An effective electron mass of 0.68 mₑ, within 0.08 mₑ, is the target. The 13 candidates are crystals of space group C2/m, and each is calculated individually with GLLB-SC in GPAW 26.7.0. The crystal structures had been relaxed with r2SCAN before these calculations.

For each candidate, the minimum direct gap is available from earlier calculations. The table that follows gives these values.

```
candidate,minimum direct gap (eV)
HfO2,8.41
ZnH8Br2N4,7.35
HfTiSn2S8,0.92
Sc3AlN4,1.76
ZrHfSn2S8,1.33
AlIn3N4,1.91
Si3SnO8,6.09
ZrSi2GeO8,5.88
Ga4GeO8,4.61
SiGe3O8,4.46
TiSi3O8,3.89
Ti4Pb2O9F2,4.42
Ge3SnO8,3.22
```

For crystals of space group C2/m, earlier results link minimum direct gap and effective electron mass. Those with a larger minimum direct gap mostly have a larger effective electron mass. This relation guides the choice.

The first calculation is for Sc3AlN4. It yields an effective electron mass of 0.38 mₑ. A result that is too low calls for a larger minimum direct gap. The candidate AlIn3N4 has 1.91 eV. It yields 0.14 mₑ. With AlIn3N4, the search moved away from the target despite the rule of thumb. The minimum direct gap is only part of the picture. Since the result is too low, Ge3SnO8 is chosen next for its larger minimum direct gap of 3.22 eV. It yields 0.26 mₑ. Line through the last two results: minimum direct gap ≈ 7.81 eV. Nearest candidate left is ZnH8Br2N4 at 7.35 eV. It gives 0.70 mₑ. The target was 0.68 mₑ, and this result lies within the tolerance. This crystal is therefore the one that was sought.